### Finding the biaxial strain in the (10-10) plane that gives InAlN2 (P3m1) the wanted transverse speed of sound

The target is a transverse speed of sound of 3.52 km/s for InAlN2 (P3m1), within 0.01 km/s, and the setting to be found is the biaxial strain in the (10-10) plane. All runs use PBEsol in Quantum ESPRESSO. The available settings are limited to -3.6, -2.4, -1.2 and 0 %, and no runs are possible between or beyond them.

Starting at 0 %, the calculation gives 3.73 km/s.

The starting setting sat at the edge of what is available, and the value it produced is too high. That leaves only settings on one side. Running -2.4 % next gives 3.60 km/s.

A straight line through the last two runs reaches the target at about -3.9 %. The nearest available setting is -3.6 %, which gives 3.52 km/s.

The value falls within the tolerance of the target, which completes the search in three runs.